Selection of a crystal with a given density from crystals that contain phosphorus

Target: density of 5.5 g/cm³, tolerance 0.2 g/cm³. Candidates: 12 crystals that contain phosphorus. Method: r2SCAN+rVV10. Program: VASP 6.6.1. Calculations are made one candidate at a time. Candidates and their known mean atomic mass:

| candidate | structure | mean atomic mass (u) |
|---|---|---|
| Ga2AsP | Pmn2_1 | 61.34 |
| Al2PN | P3m1 | 24.74 |
| TaP | NiAs type | 105.96 |
| InSbAsP | R3m | 85.62 |
| BP | R3m | 20.89 |
| AlPSe3 | R-3 | 58.97 |
| TaNbP2 | Cm | 83.95 |
| AlGaSbP | P3m1 | 62.36 |
| MnPS3 | C2/m | 36.42 |
| ScBP2 | P-3m1 | 29.43 |
| In2B3PN4 | R3m | 34.91 |
| TlSb2P3 | P-6m2 | 90.14 |

Selection rule, valid for crystals that contain phosphorus: a higher mean atomic mass mostly indicates a higher density, according to earlier results.

Candidate 1: InSbAsP. Calculated density: 4.7 g/cm³. Below target. Selecting a higher mean atomic mass: TlSb2P3, mean atomic mass 90.14 u, result 5.4 g/cm³. The search is complete: the crystal sought has been identified after two runs.